The target was a minimum direct gap of 2.587 eV, within 0.030 eV, for AlInO3 (R3m), to be reached by choosing the biaxial strain in the (0001) plane. The calculations were done with PBEsol in Quantum ESPRESSO 7.5. The calculations could be set up only at the following settings: -2.4, -1.2, 0, +1.2 and +2.4 %.

The search began at 0 %, which gave 2.457 eV. Since the result was too low and a single run did not show the direction, +2.4 % was tried next. The value there was 2.193 eV. From the last two runs, a linear estimate placed the target near -1.2 %. The closest setting that could be used was -1.2 %, where the value was 2.599 eV. This met the target within the tolerance. In all, three runs were made.

All runs described above are listed below in the order in which they were carried out.

```
strain (%)  minimum direct gap (eV)
0                             2.457
2.4                           2.193
-1.2                          2.599
```